Calculations with MACE-MPA-0 in MACE are made one candidate at a time to find which of 13 crystals of space group R32 has a maximum zone-centre phonon frequency without LO shift of 206 cm⁻¹, within 30 cm⁻¹. The candidates and their known mean atomic mass are as follows.

| candidate | mean atomic mass (u) |
|---|---|
| MgGeO3 | 29 |
| SrAl2PbO6 | 44 |
| LaIn2BO6 | 48 |
| SrZr3O6 | 46 |
| LaSc2TiO6 | 37 |
| Ta3Nb3Pb2 | 154 |
| LaAl2BO6 | 30 |
| VCrO3 | 30 |
| LaLuIn2O6 | 64 |
| CdSnO3 | 56 |
| Pd5Sn | 108 |
| LaLuSc2O6 | 50 |
| LaGa2BO6 | 39 |

In earlier results for crystals of space group R32, the maximum zone-centre phonon frequency without LO shift is mostly lower when the mean atomic mass is higher. This relation is used to select the next candidate.

1. For LaGa2BO6, the first candidate, the maximum zone-centre phonon frequency without LO shift comes out as 917 cm⁻¹.
2. With the result too high, the search turns to a higher mean atomic mass. Ta3Nb3Pb2, with 154 u, gives 136 cm⁻¹.
3. Since the value falls short of the target, a crystal with a lower mean atomic mass is chosen next. This is Pd5Sn, at 108 u, which gives 189 cm⁻¹.

This crystal therefore meets the criterion, and the search stops after three runs.